Which of the crystals that contain tin has the target transverse speed of sound?

Using PBEsol in VASP, we go through 8 crystals that contain tin one by one, looking for a transverse speed of sound of 1.82 km/s within 0.10 km/s.

Below is the mean nearest-neighbour distance of each candidate, as found in earlier calculations.

| candidate | structure | mean nearest-neighbour distance (Å) |
|---|---|---|
| AuPdSn4 | P4/mmm | 2.82 |
| Si5Sn3 | P-4m2 | 2.51 |
| Si3Sn2C | P321 | 2.07 |
| SiGe2SnO8 | C2/m | 1.85 |
| SnSiO4 | Cmmm | 1.84 |
| HfTiSn2O8 | C2/m | 2.00 |
| ZrSi3GeSnN8 | R3m | 1.91 |
| GeSn2N4 | P2_1/m | 1.92 |

For crystals that contain tin, earlier calculations suggest that the mean nearest-neighbour distance and the transverse speed of sound tend to move in opposite directions: a larger mean nearest-neighbour distance mostly means a lower transverse speed of sound. That guides which candidate to try. We start with HfTiSn2O8, which gives a transverse speed of sound of 3.75 km/s. The result is too high, so the next mean nearest-neighbour distance should be larger. AuPdSn4 has 2.82 Å. It gives 1.00 km/s. From a straight line through the last two results, the target lies at a mean nearest-neighbour distance of about 2.58 Å. The best match left is Si5Sn3, with 2.51 Å, and it gives 3.16 km/s. We are closing this search with no hit. Judging by the results so far and the rule we searched by, the mean nearest-neighbour distance of the wanted crystal should lie between 2.51 Å and 2.82 Å. None of the untried candidates has a mean nearest-neighbour distance in that interval. The closest was AuPdSn4, with 1.00 km/s.